### Tuning the density of HfTiSi3Ge (C2) by biaxial strain in the (001) plane

Target: a density of 6.73 g/cm³ for HfTiSi3Ge (C2), within 0.02 g/cm³. Variable: biaxial strain in the (001) plane. Method: PET-MAD-S 1.6 in UPET. The set of possible settings is fixed. It consists of -1.2, 0, +1.2 and +2.4 %.

The search begins at -1.2 %, with a result of 6.99 g/cm³. Because stretching a crystal usually lowers its density and the current value is too high, the next setting to try is 0 %. This yields 6.86 g/cm³. The last two runs define a straight line. It hits the target near +1.2 %. The run at +1.2 %, the nearest setting, gives 6.73 g/cm³. This lies within the tolerance. The search ends.

The table lists all runs described above, in the order they were made.

| strain (%) | density (g/cm³) |
|---|---|
| -1.2 | 6.99 |
| 0 | 6.86 |
| 1.2 | 6.73 |